# Search over biaxial strain in the (001) plane for a specified volume per atom of In2WO6 (P4_2/mnm)

For In2WO6 (P4_2/mnm), the biaxial strain in the (001) plane is sought at which the volume per atom equals 12.123 Å³ to within 0.030 Å³. The volume per atom is calculated with PET-MAD-S 1.6 using UPET. It should be recorded that runs were possible at -2, -1, 0, +1 and +2 % and at no other settings.

The first run, at +2 %, gave 12.619 Å³.

The present result is too high, and because stretching a crystal usually gives it more volume, the appropriate side of the range is clear. The next run, at +1 %, returned 12.454 Å³.

A straight line through the last two runs reaches the target at about -1.0 %. The nearest available setting, -1 %, gave 12.138 Å³.

The target is thus met within the tolerance, and the search concludes.